Progress report: searching crystals of two elements for a chosen Debye temperature

The question is which of 12 crystals of two elements has a Debye temperature of 442 K, within 20 K. We calculate the Debye temperature with MACE-MPA-0 in MACE 0.3.16, one candidate at a time. We start from the mean nearest-neighbour distance of each candidate, which earlier calculations provide:

\begin{tabular}{lrr}
\hline
candidate & structure & mean nearest-neighbour distance (Å) \\
\hline
AcLa7 & Fm-3m & 3.7704 \\
AlRh & CsCl type & 2.5989 \\
ZnS & zinc blende & 2.3589 \\
Rh2O3 & R-3c & 2.0565 \\
AlMo & Cmmm & 2.6985 \\
In3Au2 & P-3m1 & 2.8662 \\
W2P3 & P-6m2 & 2.3445 \\
AgRu3 & Cmmm & 2.7189 \\
Ti4O & Pm-3m & 2.2231 \\
Sr7Ca & Fm-3m & 4.2272 \\
KBi2 & cubic Laves & 3.5882 \\
LiPt8 & I4/mmm & 2.7226 \\
\hline
\end{tabular}

We let earlier results guide the search. For crystals of two elements, those with a larger mean nearest-neighbour distance have mostly shown a lower Debye temperature. For the first candidate, Rh2O3, the result is 495 K. Too high. We therefore moved to a larger mean nearest-neighbour distance and took W2P3, with 2.3445 Å. It yields 383 K. From a linear estimate through the last two points, the target corresponds to a mean nearest-neighbour distance near 2.1928 Å. The closest candidate left is Ti4O, at 2.2231 Å, which yields 449 K. That matches the target of 442 K within the tolerance, and the search ends after three runs.